The aim of this numerical experiment is to find, among 9 crystals of three elements, one whose effective hole mass is 0.20 mₑ within 0.05 mₑ. The effective hole mass is calculated with PBEsol in VASP 6.6.1, one candidate at a time.

The following table lists the band gap of each candidate, as known from earlier calculations.

```
candidate  structure  band gap (eV)
Mg3AsN          Pnma          1.480
Zr2Hf3O10       R-3m          3.470
Ca2ZnO3        P-3m1          3.070
LiAlTe2        I-42d          2.240
Ba2Bi2O5      P2_1/c          1.904
K5Br2Cl3        R-3m          4.514
Al5GaAs6        Pmm2          1.317
Al7InN8         P3m1          1.416
Ca4S3O         Pm-3m          2.112
```

Earlier results for crystals of three elements show that those with a larger band gap mostly also have a larger effective hole mass, and this guides the choice of the next candidate.

1. As the first candidate we take LiAlTe2. Its effective hole mass comes out at 0.39 mₑ.
2. The result is above the target, so we continue with Ba2Bi2O5, a candidate with a smaller band gap (1.904 eV), and obtain 1.35 mₑ.
3. With Ba2Bi2O5 the value moved in the wrong direction, so the band gap alone does not decide the result. Nevertheless, the search is continued. To bring the value down toward the target, a crystal with a smaller band gap is chosen next: Al5GaAs6, at 1.317 eV, which gives 0.21 mₑ.

Since the value falls inside the tolerance, the search ends here with this crystal as the one sought.